For ZnCd3Se4 (Cm), we search for the biaxial strain in the (010) plane that brings the in-plane stress to −1.5 GPa. A result within 0.2 GPa counts as a match. The method is PBEsol, and the program is VASP. The runs are limited to -2, -1, +1 and +2 %.

We start at +2 %. The result is 1.6 GPa. The result was too high, so the setting had to change. From physics, more stretching needs more tensile stress. This points to +1 %, which gave 0.8 GPa. Fitting a straight line to the last two runs, we expect the target at about −1.9 %. We run at −2 %, as close as we can get. The result is −1.5 GPa. This is within the tolerance, and the search is finished.

Here are all the runs, from first to last.

| strain (%) | in-plane stress (GPa) |
|---|---|
| 2 | 1.6 |
| 1 | 0.8 |
| −2 | −1.5 |